One candidate at a time, MEAM calculations in LAMMPS 22 Jul 2025 are used to find which of 14 crystals of two elements reaches a Debye temperature of 248.44 K, to within 10.00 K. For reference, the mean nearest-neighbour distance of each candidate, known from previous calculations, is tabulated here.

| candidate | mean nearest-neighbour distance (Å) |
|---|---|
| Cu5Pt (Cmmm) | 2.567 |
| CrNi3 (P-6m2) | 2.501 |
| TiNi3 (Cu3Au type) | 2.569 |
| ZrAg (R-3m) | 3.055 |
| MgAl7 (P-6m2) | 2.853 |
| NiPt7 (P2/m) | 2.703 |
| Mn3Fe13 (P4/mmm) | 2.485 |
| AlPt (R-3m) | 2.594 |
| AlNi (CsCl type) | 2.492 |
| Co2Ni (CdI2 type) | 2.494 |
| CoCu (Pmm2) | 2.513 |
| Cr5Ni (Cmmm) | 2.461 |
| FePd (R-3m) | 2.661 |
| CoCu (Amm2) | 2.512 |

For crystals of two elements, a larger mean nearest-neighbour distance has mostly been found together with a lower Debye temperature in earlier results. The next candidate was selected on this basis. Starting with TiNi3, a Debye temperature of 450.49 K is obtained. To bring the value down, MgAl7 is calculated (mean nearest-neighbour distance 2.853 Å, larger): 426.28 K. Above target, hence a candidate with a larger mean nearest-neighbour distance: ZrAg (mean nearest-neighbour distance 3.055 Å) gives 249.95 K. This result meets the target of 248.44 K, so the crystal sought has been found, after three runs.